The question is which of 12 crystals that contain manganese has a minimum optical phonon frequency of 84.6 cm⁻¹, within 5.0 cm⁻¹. The minimum optical phonon frequency is calculated one candidate at a time with MACE-MPA-0 in MACE 0.3.16.

The bulk modulus of each candidate is known from earlier calculations. The values are listed below.

| candidate | structure | bulk modulus (GPa) |
|---|---|---|
| BaMnPbSb | Imm2 | 36 |
| Mn4AlGaB4 | Cmmm | 211 |
| MnNi3Pt3Ru | P4mm | 223 |
| MnCu3Sb2 | P4mm | 70 |
| MnCoNiPt | Pmmm | 198 |
| MnAgAsS3 | Cc | 36 |
| MnFe3Co2 | P-3m1 | 167 |
| Mn2SiB | Pmn2_1 | 177 |
| V3Mn3Si2 | Pm | 193 |
| Mn2ZnAl | P4/mmm | 133 |
| Mn2FeSn | Ama2 | 82 |
| Sc3Mn3Sn2 | P-6m2 | 48 |

Earlier results for crystals that contain manganese show that those with a higher bulk modulus mostly have a higher minimum optical phonon frequency. This trend guides the choice of candidates. The first candidate is BaMnPbSb. Its minimum optical phonon frequency comes out as 13.8 cm⁻¹. The value is below the target. The next candidate needs a higher bulk modulus. Mn2ZnAl has 133 GPa and gives 156.2 cm⁻¹. The target is estimated at a bulk modulus of about 84 GPa by a straight line through the last two points, and Mn2FeSn, with 82 GPa, is the closest remaining choice. It gives 80.5 cm⁻¹. This is the crystal that was looked for. No further candidates need to be checked.